The task is to find the biaxial strain in the (010) plane that brings the minimum direct gap of Ga5As2P3 (C2) to 1.38 eV, within 0.01 eV. Each run is a PBEsol calculation in VASP 6.6.1. Only the settings -3, -2, -1 and 0 % are open to us.

The first run, at 0 %, gives 1.25 eV. The search starts at the edge of the range of settings. That first value is already too low. So every remaining candidate lies on one side. Next comes -1 %. The result is 1.30 eV. A straight line through the last two runs reaches the target at about -2.6 %. The nearest available setting is -3 %. It gives 1.38 eV. The target was 1.38 eV. This result lies within the tolerance, so we stop after three runs.

For reference, the next table gathers all of these runs in the order in which they were done.

| strain (%) | minimum direct gap (eV) |
|---|---|
| 0 | 1.25 |
| -1 | 1.30 |
| -3 | 1.38 |